## Searching crystals of space group P4/nmm for a wanted maximum zone-centre phonon frequency without LO shift

Our task is to find, among 11 crystals of space group P4/nmm, a crystal whose maximum zone-centre phonon frequency without LO shift is 220 cm⁻¹, within 10 cm⁻¹. We use PET-OMat-S in UPET 0.3.1 and calculate one candidate after another.

From earlier calculations we already know the mean nearest-neighbour distance of each candidate. Here they are:

```json
[
  {"candidate": "NaZnGe", "mean nearest-neighbour distance (Å)": 2.782},
  {"candidate": "NbSiP", "mean nearest-neighbour distance (Å)": 2.564},
  {"candidate": "Na2NdBiSb", "mean nearest-neighbour distance (Å)": 3.031},
  {"candidate": "InAgSe2", "mean nearest-neighbour distance (Å)": 2.760},
  {"candidate": "Bi", "mean nearest-neighbour distance (Å)": 3.280},
  {"candidate": "SrClF", "mean nearest-neighbour distance (Å)": 2.721},
  {"candidate": "NaFeAs", "mean nearest-neighbour distance (Å)": 2.583},
  {"candidate": "TiCu", "mean nearest-neighbour distance (Å)": 2.597},
  {"candidate": "LiMgAs", "mean nearest-neighbour distance (Å)": 2.631},
  {"candidate": "LaFeBiO", "mean nearest-neighbour distance (Å)": 2.534},
  {"candidate": "LaTeCl", "mean nearest-neighbour distance (Å)": 3.124}
]
```

To choose well, we use what earlier results show for crystals of space group P4/nmm, namely that a larger mean nearest-neighbour distance mostly comes with a lower maximum zone-centre phonon frequency without LO shift.

We begin with LaFeBiO, and the result is 437 cm⁻¹.

The value is above the target. We move to a larger mean nearest-neighbour distance and pick Na2NdBiSb, with 3.031 Å, which gives 287 cm⁻¹.

With a straight line through the last two results, the target should be at a mean nearest-neighbour distance of about 3.253 Å. Nearest to that among the rest is Bi, at 3.280 Å, which gives 60 cm⁻¹.

If we draw a straight line through the last two results, the target falls at a mean nearest-neighbour distance of about 3.104 Å. The closest remaining candidate is LaTeCl (3.124 Å), which gives 226 cm⁻¹.

This crystal meets the target of 220 cm⁻¹, so no more candidates need to be checked. In total the search took four runs.